I used MACE-MPA-0+D3(BJ) in MACE to find which of 16 crystals of space group Cm reaches a formation energy of -0.5817 eV/atom. The tolerance was 0.0900 eV/atom, and each run covered one candidate. The mean nearest-neighbour distance of every candidate is already known from earlier calculations. I have listed them below.

\begin{tabular}{lr}
\hline
candidate & mean nearest-neighbour distance (Å) \\
\hline
ZrSn2Se3S3 & 2.61 \\
LiAsSe2 & 2.47 \\
In4Sb3As & 2.74 \\
Al3In3Sb2As2P2 & 2.49 \\
Zn3Cd5S8 & 2.41 \\
InBi4SbTe9 & 3.05 \\
ScAl2InS6 & 2.36 \\
Ga6Sb3As2P & 2.48 \\
Hf4Se7S & 2.63 \\
W4Te3Se5 & 2.58 \\
BiSb3Se6 & 2.83 \\
In3Sb3Te5SeS3 & 2.78 \\
CsLaZrHfO6 & 2.20 \\
Al2InSbAs2 & 2.51 \\
AlGaIn8Sb10 & 2.75 \\
Mg4ZnCdO6 & 1.99 \\
\hline
\end{tabular}

For crystals of space group Cm, earlier results link the two properties. Those with a larger mean nearest-neighbour distance mostly have a higher formation energy. I picked candidates on that basis.

1. W4Te3Se5 came first. Its formation energy is -0.4004 eV/atom.
2. The result is above the target. I moved to a crystal with a smaller mean nearest-neighbour distance, Al2InSbAs2 with 2.51 Å. It comes out at -0.2301 eV/atom.
3. With Al2InSbAs2, the rule of thumb failed. Other factors besides mean nearest-neighbour distance matter here. To bring the value down toward the target, ScAl2InS6 was taken next for its smaller mean nearest-neighbour distance of 2.36 Å. The result was -1.2114 eV/atom.
4. From the last two runs, a linear estimate gives a mean nearest-neighbour distance of roughly 2.46 Å. LiAsSe2 has 2.47 Å, the nearest of those left. The result is -0.6092 eV/atom.

This is the one. The search among the crystals stops here.